Goal: find the pressure that gives Ge (P6_3/mmc) a density of 5.03 g/cm³, to within 0.02 g/cm³. Each run is a PBE calculation in SIESTA. The search is limited to 0, 1.5, 3 and 6 GPa. Runs at other settings are not possible.

Starting at 0 GPa yields 4.91 g/cm³. The value so far is too low. Since pressure raises the density, the next setting is 1.5 GPa. It gives 5.04 g/cm³. That is close enough to 5.03 g/cm³. The search stops after two runs.